## What strain along the line at right angles to a shortest lattice vector under uniaxial stress gives SnBiSbTe4 (single layer) the band gap we want?

At which strain along the line at right angles to a shortest lattice vector under uniaxial stress does the band gap of SnBiSbTe4 (single layer) reach 0.509 eV, give or take 0.010 eV? Calculations with PBE in VASP 6.6.1 can answer that. Results can be obtained for 0, +1, +2 and +3 % and nothing in between.

The first run, at 0 %, gives 0.704 eV. The opening run sat at one end of the range of settings, and its value was too high. With only one direction left to explore, we move to +1 %, which produces 0.671 eV. The result moved toward the target without reaching it. A run further on, at +2 %, gives 0.580 eV. Drawing a straight line through the last two results puts the target near +2.8 %. We take +3 %, the closest setting on offer, and get 0.510 eV. That is close enough, and the search ends.